**Dependence of the lattice parameter a of Ga3Au (Pm-3n) on pressure**

For Ga3Au (Pm-3n), the pressure yielding a lattice parameter a of 5.20 Å to within 0.01 Å is sought. r2SCAN+SOC calculations with the unnamed code are used for this purpose. Calculations were restricted to 0, 2.5, 5 and 10 GPa.

The search is started at 10 GPa, where 5.02 Å is obtained.

5 GPa was tried next, because the value so far was too low and pressure usually shortens the lattice parameters. It gave 5.10 Å.

From a straight line through the two most recent results, the target is expected at about -1.3 GPa. At 0 GPa, the nearest available setting, 5.20 Å is obtained.

This result is within the tolerance, so the search was concluded.

The runs are summarized below in chronological order.

| pressure (GPa) | a (Å) |
|---|---|
| 10 | 5.02 |
| 5 | 5.10 |
| 0 | 5.20 |